The aim was to find, among 16 crystals of space group P6_3/mmc that contain carbon, a crystal with a density of 2.965 g/cm³ within 0.300 g/cm³. Calculations used MACE-MPA-0 in MACE, one candidate after another. The mean atomic mass of each candidate is known and given in the table.

```json
[
  {"candidate": "AlC", "mean atomic mass (u)": 19.5},
  {"candidate": "Ti2AlC", "mean atomic mass (u)": 33.7},
  {"candidate": "Zr2RuC", "mean atomic mass (u)": 73.9},
  {"candidate": "TiAl3C3", "mean atomic mass (u)": 23.5},
  {"candidate": "Sc3GeC2", "mean atomic mass (u)": 38.6},
  {"candidate": "LaC6", "mean atomic mass (u)": 30.1},
  {"candidate": "ScCrC2", "mean atomic mass (u)": 30.2},
  {"candidate": "V4AlC3", "mean atomic mass (u)": 33.3},
  {"candidate": "MoC", "mean atomic mass (u)": 54.0},
  {"candidate": "HfC", "mean atomic mass (u)": 95.3},
  {"candidate": "Zr4Al3C6", "mean atomic mass (u)": 39.8},
  {"candidate": "Zr2SnC", "mean atomic mass (u)": 78.3},
  {"candidate": "TaC", "mean atomic mass (u)": 96.5},
  {"candidate": "Ti4Al3C6", "mean atomic mass (u)": 26.5},
  {"candidate": "Ru2C3", "mean atomic mass (u)": 47.6},
  {"candidate": "AlW2C", "mean atomic mass (u)": 101.7}
]
```

For crystals of space group P6_3/mmc that contain carbon, earlier results show that the density is mostly higher where the mean atomic mass is higher. The search made use of this.

The first calculation, for AlW2C, gives 12.755 g/cm³.

To lower the result, we chose AlC, whose mean atomic mass is lower (19.5 u). This gives 2.873 g/cm³.

This crystal meets the target of 2.965 g/cm³, and the search ends.